This search goes through 8 copper-doped crystals looking for a substitution energy of 1.393 eV within 0.100 eV. The substitution energy of each candidate comes from a separate SevenNet-0+D3(BJ) calculation in SevenNet.

From earlier calculations, the distance to the site's neighbours of every candidate is already known:

| candidate | crystal structure | defect | mean distance to neighbours (Å) |
|---|---|---|---|
| ZnSnP2 | I-42d | Cu-doped, cell of 32 atoms | 2.275 |
| CaMgSi2O6 | C2/c | Cu-doped, cell of 40 atoms | 2.099 |
| GaAs | zinc blende | Cu-doped, cell of 32 atoms | 2.377 |
| MgZnO2 | P-4m2 | Cu-doped, +2% biaxial strain in the (001) plane, cell of 32 atoms | 2.008 |
| Mg2SiSnN4 | I-4 | Cu-doped, cell of 32 atoms | 2.099 |
| Zn5CdTe5S | P3m1 | Cu-doped, cell of 48 atoms | 2.541 |
| Mg5ZnO6 | Cmmm | Cu-doped, cell of 48 atoms | 2.155 |
| Zn2CdHgS4 | P3m1 | Cu-doped, cell of 32 atoms | 2.316 |

The search draws on a trend seen in earlier results for copper-doped crystals: a larger distance to the site's neighbours mostly comes with a lower substitution energy.

For Cu-doped Zn5CdTe5S, the first candidate, we get 0.609 eV. That is too low, so we move to a crystal with a smaller distance to the site's neighbours: Cu-doped Zn2CdHgS4, at 2.316 Å. It gives 1.397 eV. The result of 1.397 eV for Cu-doped Zn2CdHgS4 is within tolerance, and the search ends here after two runs.